Progress report: searching crystals of three elements for a chosen formation energy

This search covers 10 crystals of three elements. The aim is a formation energy of -2.385 eV/atom, with a tolerance of 0.080 eV/atom, and the formation energy is computed with PBE in GPAW 26.7.0 for one candidate at a time.

For each candidate, the mean nearest-neighbour distance is known from previous calculations, as listed below.

| candidate | mean nearest-neighbour distance (Å) |
|---|---|
| W2TeO9 (Cmmm) | 1.91 |
| Zr2NbN3 (P-6m2) | 2.27 |
| TiNbN2 (P-3m1) | 2.17 |
| HfMoO5 (I4mm) | 1.86 |
| TiAl6W (P4/mmm) | 2.70 |
| ScNbS3 (R-3) | 2.52 |
| MgGa2C2 (P-6m2) | 2.06 |
| Si2SnPb5 (Cm) | 2.64 |
| FePtSi2 (P2_1) | 2.43 |
| WSiGe (Pm) | 2.64 |

A useful guide comes from earlier results for crystals of three elements: where the mean nearest-neighbour distance is larger, the formation energy is mostly higher as well. A first run for ScNbS3 yields -1.452 eV/atom. The result is above the target, which points to a crystal with a smaller mean nearest-neighbour distance. Next is TiNbN2 (2.17 Å), giving -1.204 eV/atom. The result for TiNbN2 moved away from the target, against the rule of thumb, so the mean nearest-neighbour distance is not all that counts. Since the value is too high, we picked HfMoO5, which has a smaller mean nearest-neighbour distance of 1.86 Å. The result is -2.431 eV/atom. With this value inside the tolerance, the search is complete and this crystal is the answer.